The biaxial strain in the (0001) plane at which the strain normal to the plane of MgNiO2 (R-3m) reaches 0.7 %, within 0.2 %, is determined from rigid-ion Morse calculations performed with LAMMPS. The accessible settings were limited to -2.4, -1.2, +1.2 and +2.4 %, and no intermediate values were considered.

The search is started at +1.2 %, where -0.8 % is obtained. The value obtained so far was too low. Since a crystal that is stretched in a plane usually gets thinner across it, the search was moved to -2.4 %, where 1.6 % was obtained. From a straight line through the two most recent results, the target is expected at about -1.1 %. At -1.2 %, the nearest available setting, 0.8 % is obtained. The tolerance is therefore satisfied, and the search was completed after three runs.